## The biaxial strain in the (0001) plane at which HfMoN2 (P-6m2) reaches a chosen Fermi velocity

The question is which biaxial strain in the (0001) plane gives HfMoN2 (P-6m2) a Fermi velocity of 2.512 ×10⁵ m/s, to within 0.030 ×10⁵ m/s, and it is answered by BLYP calculations in SIESTA 5.4.2. All structures had been relaxed with PBE before the properties were calculated with a different method. Here the available settings are -2, -1, 0, +1 and +2 %, and results exist for no others.

The search opens with a run at −2 %, which gives 2.412 ×10⁵ m/s. We started at one end of the available settings, and the value there is too low. Only the settings on the opposite side can help, so the next run uses 0 % and yields 2.660 ×10⁵ m/s.

Taking the last two runs as points on a straight line puts the target at roughly −1.2 %. Running at −1 %, as near to that as the settings allow, gives 2.521 ×10⁵ m/s. Since this lies within the tolerance of the target value, we stop here, having made three runs in total.